**Which pressure gives MgRuP2 (R3m) the wanted change in volume per atom**

Runs with PBE in Quantum ESPRESSO 7.5 are used to locate the pressure at which the change in volume per atom of MgRuP2 (R3m) equals -3.97 %, within 0.20 %. Runs can be set up at 1, 2, 3 and 4 GPa. Intermediate settings are not possible.

At 3 GPa the first run gives -3.36 %.

The value is above the target, and the direction is not yet known. Second run at 4 GPa gives -4.35 %. Between 3 GPa and 4 GPa there is no further setting, and the target -3.97 % lies between their results without either being within tolerance. Nearest result: -4.35 %, from 4 GPa. Estimated crossing by straight line: about 3.6 GPa.